Crystals of two elements: screening by minimum direct gap

Among 10 crystals of two elements, one with a minimum direct gap of 1.16 eV within 0.20 eV is sought. r2SCAN+rVV10 calculations in the unnamed code treat one candidate at a time. Known volume per atom of the candidates, from earlier calculations:

\begin{tabular}{lrr}
\hline
candidate & structure & volume per atom (Å³) \\
\hline
MoO3 & Pnma & 12.4 \\
BN & R3m & 8.8 \\
SnS2 & CdI2 type & 23.1 \\
SnO & Pnma & 19.3 \\
In2O3 & R-3c & 12.6 \\
MgO & rock salt & 9.2 \\
FeBr3 & R-3 & 27.1 \\
Nb2O5 & I4/mmm & 18.8 \\
MoTe2 & P6\_3mc & 26.1 \\
La2O3 & R-3 & 18.6 \\
\hline
\end{tabular}

Within crystals of two elements, earlier data link a larger volume per atom with a smaller minimum direct gap in most cases. This guides the choice, and the rule is not applied beyond crystals of two elements.

1. First candidate: SnS2, giving 2.22 eV.
2. The result exceeds the target. Next is FeBr3, whose volume per atom is larger at 27.1 Å³, and it gives 1.16 eV.

This matches the target of 1.16 eV within the tolerance, so the crystal is the one looked for.